The question here concerns K4SeS (R-3m): what strain along [0001] under uniaxial stress brings its uniaxial stress to 0.151 GPa, give or take 0.030 GPa? Calculations with PET-OMat-S, carried out in UPET 0.3.1, provide the answer. The calculations, however, can only be carried out at -1.6, -0.8, +0.8 and +1.6 %, and at no other settings.

The search opens with a run at -0.8 %, and the result is -0.137 GPa. The result up to this point is too low. It is known that more stretching needs more tensile stress, so the setting has to be shifted accordingly, and with +1.6 % the calculation gives 0.308 GPa.

A linear estimate from the last two runs places the target at roughly +0.75 %, so the next run is at the nearest available setting, +0.8 %. It gives 0.162 GPa. Since this is within the tolerance, no further runs are needed, and the search ends after three runs.